# Search over shear strain between [010] and [001] for a chosen mean nearest-neighbour distance of Ga2Fe3Ag3 (Pmmm)

PET-OMat-S calculations in UPET 0.3.1 are used to find the shear strain between [010] and [001] at which Ga2Fe3Ag3 (Pmmm) has a mean nearest-neighbour distance of 2.641 Å, to within 0.001 Å. Calculations can be done at 0, +1.12, +2.25 and +3.38 % only.

Run 1 at 0 % yields 2.645 Å. First run at an extreme setting: the value is too high. All remaining settings lie on one side of it. Next is +2.25 %, with a result of 2.638 Å. The last two points put the target near +1.3 % on a straight line. Run at +1.12 %, the nearest available, gives 2.642 Å. That is near enough to 2.641 Å, so the search ends after three runs.